# Screening of crystals of three elements by minimum direct gap

Which of 10 crystals of three elements has a minimum direct gap of 0.82 eV, within 0.10 eV? The minimum direct gap is calculated with PW91 in ABINIT, one candidate at a time. The structures used here had been relaxed with PBEsol in a previous step. The table below gives the known mean atomic mass of every candidate.

```
candidate  structure  mean atomic mass (u)
Li7NbO6           R3                  17.0
YTaO4           P2/c                  55.6
HfSnS4          Pmmn                  70.9
ScTaO4         P-4m2                  48.3
Ti2SnO6         C222                  34.5
K5AgSe3        P-62m                  60.0
ZrHfSe4        P-4m2                  97.6
KSbO3            R-3                  41.8
LuAl3O6           R3                  35.2
KNbO3            R3m                  36.0
```

Among crystals of three elements, a higher mean atomic mass has mostly gone with a smaller minimum direct gap in earlier results, and the search uses this as a guide.

We start with ZrHfSe4, which gives 0.35 eV. This lies below the target. With its lower mean atomic mass of 70.9 u, HfSnS4 is calculated next and gives 0.85 eV. The crystal matches the target value 0.82 eV within the tolerance, which ends the search.